The target is a volume per atom of 21.9 Å³ for Si3Ge4Pb2C (R3m), with a tolerance of 0.1 Å³. The pressure is varied, and each setting is calculated with PBEsol in SIESTA. Only the values 0, 1.5, 3 and 4.5 GPa can be sampled in the calculations.

The starting point is 0 GPa. It gives 22.8 Å³. The last value was too high. It is known that pressure lowers the volume per atom. This points to 3 GPa as the next setting. The run gave 21.8 Å³. This value is close enough to the target. The search is complete after two runs.